The aim is to find the share of S replaced by Te at which W2MoSe3S3 (single layer) has a mean nearest-neighbour distance of 2.42 Å, to within 0.01 Å. Calculations were carried out with Stillinger-Weber in LAMMPS. Calculations are available only at 0, 33.3, 66.7 and 100 %.

At 66.7 %, the initial calculation yields 2.53 Å.

As the value exceeds the target and the direction is not yet known, the next run is placed at 100 %. It gives 2.59 Å.

Fitting a straight line to the two most recent points suggests about 6 %. The closest setting that can be used is 0 %, where the result is 2.43 Å.

The result is within the tolerance, so no further runs are needed. The search required three runs in total.